### Finding the shear strain between [11-20] and [1-100] that gives InP (wurtzite) the wanted mean nearest-neighbour distance

For InP (wurtzite), the task is to tune the shear strain between [11-20] and [1-100] until the mean nearest-neighbour distance is 2.573 Å to within 0.001 Å. The calculations were done with PET-OMat-S in UPET 0.3.1. Only 0, +2.25, +4.5 and +6.75 % are available as settings for the runs, so intermediate values can't be checked directly.

First run: 0 %, giving 2.578 Å.

Since the first run used an extreme setting and its value was too high, the search can only move one way from there. The next run, with +2.25 %, gave 2.573 Å. That sits within the tolerance of the target, so no further runs are needed. Total: two runs.